Finding a given electron affinity among films that contain gallium

The electron affinity of 14 films that contain gallium is calculated one by one with r2SCAN (unnamed code) until one reaches 3.82 eV within 0.04 eV. Earlier calculations give the following band gap for the candidates.

| candidate | crystal structure | film | band gap (eV) |
|---|---|---|---|
| Al4GaSb5(100) | Imm2 | 8.7 Å | 1.00 |
| GaIn2As3(11-20) | P3m1 | 6.4 Å | 0.70 |
| GaInSbN(11-20) | R3m | 7.7 Å | 0.19 |
| GaAlP2(110) | Pmc2_1 | 10.0 Å | 1.90 |
| AlGaAsP(010) | Cm | 5.9 Å | 0.70 |
| InGaZnO4(11-20) | R3m | 5.0 Å | 1.57 |
| GaIn4Sb5(100) | I-4m2 | 7.0 Å | 0.36 |
| AlGa2In3P6(100) | C2 | 6.0 Å | 1.00 |
| Zn2GaNO2(100) | Cmc2_1 | 9.6 Å | 1.89 |
| ScZnGaO4(11-20) | R3m | 6.5 Å | 3.26 |
| Ga3As2P(100) | Imm2 | 5.9 Å | 0.57 |
| GaInAsN(11-20) | R3m | 7.6 Å | 0.77 |
| GaAgBrN(11-20) | R3m | 6.6 Å | 1.12 |
| GaSb(11-20) | wurtzite | 12.8 Å | 0.93 |

Previous results for films that contain gallium: larger band gap, mostly smaller electron affinity. Used to order the candidates.

Began with GaInAsN(11-20), which gives 4.49 eV.

Above target, so larger band gap next: GaAlP2(110), band gap 1.90 eV, gives 3.80 eV.

That meets the target of 3.82 eV, so this crystal is the one looked for. Stopped after two runs.